# Screening crystals that contain bismuth by density

The search covers 11 crystals that contain bismuth and seeks a density of 9.8 g/cm³, within 0.2 g/cm³, using PBEsol in VASP 6.6.1 for one candidate after another.

Each candidate comes with a known mean atomic mass, given below.

```
candidate           mean atomic mass (u)
NaSrHfBiO6 (F-43m)                  59.4
Cu3Bi2 (P-3m1)                     121.7
Mg6BiAs3 (R-3m)                     58.0
Sr2ScBiO6 (P4/mmm)                  52.5
Cs2NaBiF6 (P4/mmm)                  61.2
AuBi3 (Cu3Au type)                 206.0
GaCdBiTe (R3m)                     129.7
LiCuRhBi (F-43m)                    95.6
VBiO3 (P4mm)                        61.6
Ag5BiS4Cl2 (Amm2)                   79.0
Pd4Bi4TeSe3 (R3)                   135.5
```

The search relies on a trend from earlier results for crystals that contain bismuth: where the mean atomic mass is higher, the density is mostly higher as well. The first candidate is VBiO3. Its density is 8.5 g/cm³. The value is too low, so Ag5BiS4Cl2, with a higher mean atomic mass of 79.0 u, comes next and gives 5.9 g/cm³. Contrary to the rule of thumb, the value for Ag5BiS4Cl2 lies further from the target, so other factors besides the mean atomic mass play a part. Since the value lies below the target, the search picks Pd4Bi4TeSe3, whose mean atomic mass of 135.5 u is higher. It gives 9.9 g/cm³. The search ends here, after three runs, with this crystal as the answer.